Selection from point defects in crystals that contain nitrogen by change in volume per atom

The search covers 13 point defects in crystals that contain nitrogen, with the aim of finding a change in volume per atom of 1.06 % (tolerance 0.20 %). Candidates were calculated one after another with PET-MAD-S 1.6 in UPET 0.3.1. Earlier calculations give the following values of the distance to the site's neighbours for the candidates.

| candidate | crystal structure | defect | mean distance to neighbours (Å) |
|---|---|---|---|
| TaNbN | P3m1 | Bi-doped, cell of 27 atoms | 2.6546 |
| Sc4InN3 | P6_3/mmc | Zr-doped, cell of 48 atoms | 2.1778 |
| ScAlN2 | R-3m | Pb-doped, +2% biaxial strain in the (0001) plane, cell of 32 atoms | 2.2766 |
| Al4Ga3As4N3 | Imm2 | 25% Si | 2.4366 |
| GaIn3As2N2 | P-4m2 | 25% Sn | 2.7055 |
| VMo3N4 | P-3m1 | 25% F, −1% biaxial strain in the (0001) plane | 2.4859 |
| Ta2VN3 | P-6 | 8.33% Hf | 2.1830 |
| HfTiNbN3 | Imm2 | P-doped, cell of 30 atoms | 2.3922 |
| Ti4CN3 | Pmmm | 16.7% O | 2.2173 |
| InAlN2 | Pmn2_1 | 12.5% O | 2.0574 |
| Sc3AlN4 | Cmmm | S-doped, cell of 32 atoms | 2.3862 |
| Al2GaN3 | P6_3mc | 16.7% O | 1.9754 |
| Zr3TiN2 | Amm2 | Sc-doped, cell of 24 atoms | 2.2408 |

The choice of candidates relied on earlier results for point defects in crystals that contain nitrogen, in which the change in volume per atom is mostly larger where the distance to the site's neighbours is larger.

The first candidate is Bi-doped TaNbN, with a change in volume per atom of 2.42 %. Since the value exceeds the target, VMo3N4 with 25% F was taken next because of its smaller distance to the site's neighbours of 2.4859 Å. The result is 27.19 %. VMo3N4 with 25% F moved the result away from the target. The distance to the site's neighbours thus does not fully govern the outcome, and the search was continued. To lower the result, a candidate with a smaller distance to the site's neighbours was selected: Al2GaN3 with 16.7% O, with 1.9754 Å. It gives 1.06 %. The result matches the target of 1.06 % within the tolerance, so this is the crystal sought.